**Selection of a crystal from crystals of three elements by its effective electron mass**

We search among 11 crystals of three elements for a crystal with an effective electron mass of 0.30 mₑ, within 0.05 mₑ. We calculate the effective electron mass for one candidate at a time with PBEsol in VASP. We list the minimum direct gap of all candidates, taken from earlier calculations, in the table below.

| candidate | structure | minimum direct gap (eV) |
|---|---|---|
| Sc3C2F | P-3m1 | 0.34 |
| ZrTi3O8 | Cm | 2.59 |
| Cd8SeS7 | P3m1 | 0.68 |
| Y2Si2O7 | C2/m | 4.82 |
| Pb2P2O7 | P2_1/c | 3.84 |
| AgReO4 | I4_1/a | 1.87 |
| HgPb3Se4 | R3m | 0.63 |
| ScAlAs2 | P-4m2 | 1.21 |
| NaNF6 | Fm-3m | 1.77 |
| Sc2Cl3F3 | P-6m2 | 2.16 |
| Na3SbO4 | I-43m | 2.36 |

The choice follows a trend from earlier results: among crystals of three elements, a larger minimum direct gap mostly comes with a larger effective electron mass.

1. Pb2P2O7 comes first, with a calculated effective electron mass of 0.83 mₑ.
2. A smaller minimum direct gap should lower the result, so we calculate Na3SbO4, with 2.36 eV, and find 0.37 mₑ.
3. A linear estimate from the last two results places the target near a minimum direct gap of 2.13 eV. The nearest remaining candidate, Sc2Cl3F3 with 2.16 eV, yields 1.52 mₑ.
4. The rule of thumb fails for Sc2Cl3F3, whose result lies further from the target. The minimum direct gap alone thus does not determine the result, and we continue. Since the result is too high, the next candidate has a smaller minimum direct gap. Sc3C2F (0.34 eV) gives 0.27 mₑ.

This crystal is therefore the one we look for, and the search ends.